**Screening crystals that contain zinc for a desired effective electron mass**

Which of 11 crystals that contain zinc has an effective electron mass of 0.311 mₑ, within a tolerance of 0.006 mₑ? To answer this, the effective electron mass of individual candidates is calculated in turn with PBE in VASP. The following table lists the band gap of the candidates, taken from earlier calculations.

```
candidate	band gap (eV)
Zn4Cd4Te7S (Cm)	0.469
ZnBeSe2 (I-42d)	2.409
Zn2CdHgTe4 (Cm)	0.304
Na2MnZnAs2 (P-4m2)	0.447
Mg2Zn2TeS3 (Amm2)	1.018
MgZnGeO4 (I2_12_12_1)	2.487
Zn4SiSnO8 (P2/m)	1.529
Zn2CdHgS4 (P-42m)	0.879
Zn3Cd3Te2Se2S2 (Pc)	0.642
Mg2Zn5SeS6 (R3m)	1.713
Zn5Te3Se2 (I-4m2)	0.887
```

For crystals that contain zinc, previous results suggest that the band gap and the effective electron mass tend to rise together: those with a larger band gap mostly have a larger effective electron mass. This serves as a guide in the present search.

1. Starting with Zn4Cd4Te7S, the calculated effective electron mass is 0.065 mₑ.
2. The result is below the target, which points to a crystal with a larger band gap. For MgZnGeO4, with a band gap of 2.487 eV, the value obtained is 0.310 mₑ.

The target is met by MgZnGeO4, at 0.310 mₑ, after two runs in total.